Search for a given ionisation energy among films that contain sulfur

The target is an ionisation energy of 4.922 eV, within 0.040 eV, among 9 films that contain sulfur. Each candidate is calculated in turn with PBEsol, using VASP 6.6.1. Earlier calculations give the band gap of each candidate, as listed below.

```
candidate	crystal structure	film	band gap (eV)
Cd2SeS(10-10)	P6_3mc	3.7 Å	1.6
CdHgS2(10-10)	P6_3mc	7.2 Å	0.8
MgHg2Te2S(11-20)	P3m1	4.5 Å	1.7
KInS2(110)	I-42d	7.6 Å	2.1
Be4CdSe2S3(11-20)	R3m	7.2 Å	2.7
Li3PS4(100)	I-42m	13.9 Å	2.1
MgZn3CdS5(11-20)	R3m	5.8 Å	2.5
MgCdTeS(11-20)	R3m	6.5 Å	1.9
Ir2SbAsS2(001)	P2_1	5.9 Å	0.4
```

Within films that contain sulfur, earlier results link a larger band gap to a higher ionisation energy in most cases, which guides the choice of candidates.

Cd2SeS(10-10) comes first. Its ionisation energy is 5.628 eV. With the result too high, Ir2SbAsS2(001) is chosen for its smaller band gap of 0.4 eV. It returns 4.925 eV. The search ends here, since this crystal meets the target of 4.922 eV.